Looking for a target electron affinity among films that contain selenium

This search goes through 15 films that contain selenium to find one with an electron affinity of 4.10 eV, within 0.05 eV. The electron affinity is calculated for one candidate at a time, using PBE in Quantum ESPRESSO. We start from the band gap of the candidates, which earlier calculations have already provided.

| candidate | crystal structure | film | band gap (eV) |
|---|---|---|---|
| CdPbSeS(11-20) | P3m1 | 8.1 Å | 1.4 |
| AlInCu2Se4(11-20) | P-3m1 | 5.9 Å | 1.0 |
| ZnSe(110) | zinc blende | 10.1 Å | 1.7 |
| Pb4SeS3(10-10) | R-3m | 4.9 Å | 1.4 |
| AlCuSe2(110) | I-42d | 10.0 Å | 1.2 |
| Zn4TeSe2S(11-20) | P3m1 | 8.2 Å | 1.9 |
| MgZnSeS(11-20) | P3m1 | 8.1 Å | 2.6 |
| Pb6SeS5(110) | P2/m | 11.1 Å | 0.9 |
| PbSe(110) | rock salt | 8.8 Å | 1.2 |
| CdSe(110) | zinc blende | 11.0 Å | 1.2 |
| Cd3Hg2Te4Se(100) | I-4m2 | 9.3 Å | 0.9 |
| NaSbSeS(11-20) | R3m | 6.1 Å | 0.7 |
| MgZn4SeS4(11-20) | R3m | 7.8 Å | 2.6 |
| BeSe(11-20) | – | 11 Å, Se at the surface | 3.1 |
| Zn4CdSe5(11-20) | R3m | 4.1 Å | 2.2 |

Earlier results for films that contain selenium show that those with a larger band gap mostly have a smaller electron affinity. We use that to pick the next candidate.

The first candidate is AlInCu2Se4(11-20), and its electron affinity comes out as 4.50 eV. That is too high. The next candidate, ZnSe(110), has a larger band gap (1.7 eV) and gives 3.97 eV. Too low, so the next candidate should have a smaller band gap. We take CdPbSeS(11-20) (1.4 eV) and get 3.96 eV. The result for CdPbSeS(11-20) moved away from the target, against the rule of thumb, so the band gap is not all that counts here. We carry on with the search. Since that falls short, we go for a smaller band gap. AlCuSe2(110), with a band gap of 1.2 eV, gives 4.11 eV. The result falls inside the tolerance, so this crystal is the one we were after.